# Tuning the minimum direct gap of TiSiC2 (P6_3mc) by strain along [1-100] under uniaxial stress

For TiSiC2 (P6_3mc), the strain along [1-100] under uniaxial stress that gives a minimum direct gap of 0.95 eV, within 0.01 eV, is sought with PW91 calculations in Quantum ESPRESSO 7.5. Structures were relaxed beforehand with PBE. The search is limited to runs at -4.5, -3, -1.5 and 0 %.

A first calculation at 0 % yields 1.03 eV.

The first run used the extreme setting and gave a value that is too high, so only settings on one side remain. The next is -1.5 %, which gives 0.95 eV.

This is within tolerance of the target, 0.95 eV, and the search ends after two runs.